For 14 crystals of four elements, the aim was to find one with a bulk modulus of 258 GPa, within 9 GPa. The bulk modulus was obtained one candidate at a time, with LDA in the unnamed code. Listed below is the volume per atom of each candidate, taken from earlier calculations.

```
candidate           volume per atom (Å³)
ZnCd3Te2Se2 (Cmm2)                  28.4
Ga3InCu4O8 (C2/m)                   11.2
Si7Ge3SnC5 (Cm)                     14.0
ZnCo6GeC2 (P4/mmm)                   9.7
Li3PSeS3 (Cm)                       19.0
Cs2RbTaO8 (I-42m)                   16.6
Li3PSe2S2 (Fmm2)                    19.8
Mg2HgSeS2 (Cm)                      23.8
ZnCd3TeSe3 (R3m)                    27.0
NiCuPdSb (Pmmm)                     13.7
ZnCr6GeC2 (P4/mmm)                  10.7
ScInCdO4 (R3m)                      13.2
SiGe2SnO8 (Cmm2)                     9.4
Mg3Zn2CdSe6 (P3m1)                  24.3
```

The candidates were chosen with the help of earlier results for crystals of four elements, in which a larger volume per atom mostly goes together with a lower bulk modulus.

1. The first calculation was done for Si7Ge3SnC5 and gave a bulk modulus of 132 GPa.
2. Too low, so the search moved to a smaller volume per atom, choosing SiGe2SnO8 at 9.4 Å³. It gave 253 GPa.

With this value the target of 258 GPa is reached within the tolerance, and this crystal was taken as the answer after two runs.